My question here is simple: what share of P replaced by As brings the volume per atom of AlP (zinc blende) to 22.316 Å³, give or take 0.100 Å³? To find out, I ran LDA calculations in CP2K 2026.2. The settings available to me were limited to 0, 25, 50, 75 and 100 %.

My first run, at 75 %, gives 21.714 Å³.
Too low, but a single run does not show which way the value moves. A second run at 100 % gives 22.321 Å³.
This falls within the tolerance, and I stopped there.
Interpolated between the runs, the point of exactly 22.316 Å³ comes at about 99.8 %.